### Tuning the mean nearest-neighbour distance of SrRu2O6 (P-31m) by biaxial strain in the (0001) plane

The aim is to find the biaxial strain in the (0001) plane at which the mean nearest-neighbour distance of SrRu2O6 (P-31m) reaches 1.977 Å, within 0.001 Å. Calculations with PBEsol in VASP 6.6.1 answer this. Runs were possible only at the settings -4.5, -3, -1.5 and 0 %.

The starting point is 0 %. It gives 1.993 Å.

The value obtained so far is too high. Since stretching a crystal usually moves its atoms apart, the search moves to -3 %. This run gives 1.980 Å.

The direction was right, but the step was too small. A run at -4.5 % goes further and yields 1.977 Å.

The result falls within the tolerance. In total, the search took three runs.